Searching among crystals of space group R3m for a chosen minimum direct gap

Suppose we need a crystal with a minimum direct gap of 0.497 eV, within 0.100 eV, and we have 10 crystals of space group R3m to choose from. The minimum direct gap is calculated with HISS+SOC in the unnamed code, one candidate at a time. The geometry of each crystal was taken from a previous relaxation, which used r2SCAN as its method. To guide the search, we use the mean atomic mass, which is already known for every candidate and is listed in the following table.

| candidate | mean atomic mass (u) |
|---|---|
| Ga5SbAs3P | 72.61 |
| Al5SbAs3P | 51.24 |
| Mg2ZnCd2Te5 | 97.68 |
| B5SbAs3P | 43.16 |
| Si3Ge4Sn | 61.69 |
| Ga3B2P5 | 38.57 |
| Al7Sb3As4 | 60.99 |
| ZnO | 40.69 |
| ZnS | 48.72 |
| AlGa3InN5 | 42.10 |

Earlier work on crystals of space group R3m shows a trend that helps here, since a higher mean atomic mass tends to come with a smaller minimum direct gap. Following this trend, we can pick the next candidate more sensibly.

To get started, we calculate ZnS and obtain 3.954 eV.

This is too high, so we next try a crystal with a higher mean atomic mass: Ga5SbAs3P, whose mean atomic mass is 72.61 u. It gives 0.565 eV.

With this result we have found the crystal we were after, and no further calculations are needed. In total, the search for 0.497 eV took two runs.